Which of these 9 copper interstitials in crystals that contain tin reaches a defect formation energy of 1.44 eV, to within 0.05 eV? Candidates were calculated one by one, r2SCAN in the unnamed code.

Each candidate already has a calculated maximum shift of a host atom from earlier work. These are the values:

| candidate | crystal structure | defect | max. shift of a host atom (Å) |
|---|---|---|---|
| Cu6SnO8 | Fm-3m | Cu interstitial, cell of 31 atoms | 0.065 |
| SnTe2 | Fd-3m | Cu interstitial, cell of 25 atoms | 0.086 |
| SnC | R3m | Cu interstitial, cell of 33 atoms | 0.121 |
| Zr5CuSn3 | P6_3/mcm | Cu interstitial, cell of 37 atoms | 1.063 |
| Os3Sn15O14 | Cm | Cu interstitial, cell of 33 atoms | 0.245 |
| MgCdSn2O6 | R3 | Cu interstitial, cell of 41 atoms | 0.315 |
| Si9GeSn2 | P31m | Cu interstitial, cell of 37 atoms | 0.041 |
| SnSiO4 | C222_1 | Cu interstitial, cell of 25 atoms | 0.197 |
| Si2Sn | C2/m | Cu interstitial, cell of 37 atoms | 0.091 |

For copper interstitials in crystals that contain tin, previous results show a trend: larger maximum shift of a host atom, mostly higher defect formation energy. The choice of candidates follows it. I started with the Cu interstitial in SnSiO4. Result: 2.02 eV. Too high. Moving to a smaller maximum shift of a host atom, I ran the Cu interstitial in Si9GeSn2 (maximum shift of a host atom 0.041 Å) and got 1.46 eV. That is close enough to 1.44 eV to be within the tolerance, so this crystal is the one sought.